## Finding the share of Sc replaced by Al that gives Sc3BiO6 (R3) a target volume per atom

For Sc3BiO6 (R3), the volume per atom should come to 12.02 Å³, within 0.10 Å³. Calculations with MACE-MPA-0 in MACE determine the share of Sc replaced by Al needed. Calculations are available only at the following settings: 0, 33.3, 66.7 and 100 %.

Starting at 100 %, the run gives 10.32 Å³. Starting at an extreme setting gave a value below the target. The remaining candidates therefore all lie on one side, and 66.7 % is tried next. The result is 10.80 Å³. The last step did not go far enough. At 33.3 % the result is 11.98 Å³. This lies within the tolerance of the target, so the search ends after three runs.